# Matching a target effective hole mass among crystals that contain zirconium

Among 10 crystals that contain zirconium, which one comes to an effective hole mass of 1.7 mₑ, within 0.1 mₑ? To find out, r2SCAN calculations are run in VASP 6.6.1, one crystal at a time. From previous calculations, the band gaps of the candidates are:

```
candidate	band gap (eV)
Ca2ZrSnS6 (P2_1/c)	1.01
ZrSn2Pb3O9 (Pmm2)	2.50
ZrTi2Pb3O9 (Cm)	2.56
BaZrTiSnO6 (P4mm)	1.48
BaZrN2 (P4/nmm)	1.45
ZrSi7C8 (P3m1)	0.89
ZrTiSi2N4O2 (P1)	3.12
Zr2CN4 (P-3m1)	2.33
ZrHf2SnS8 (I-42m)	1.33
Zr3TiPd4Sn4 (P-43m)	0.57
```

In previous results for crystals that contain zirconium, the effective hole mass is mostly larger when the band gap is larger. That trend guides which candidate to try. We start with Zr2CN4. Its effective hole mass comes out as 2.6 mₑ. Above the target. Next is ZrHf2SnS8, with a band gap of 1.33 eV, which is smaller. The calculation gives 0.7 mₑ. Since the value lies below the target, we take BaZrTiSnO6, whose band gap is larger at 1.48 eV. Its result is 0.7 mₑ. Summary after three runs: the wanted crystal should have a band gap somewhere between 1.48 eV and 2.33 eV, going by the results and the rule behind the search. The untried candidates all lie outside this range, so the search ends here. The closest value obtained was 2.6 mₑ, for Zr2CN4.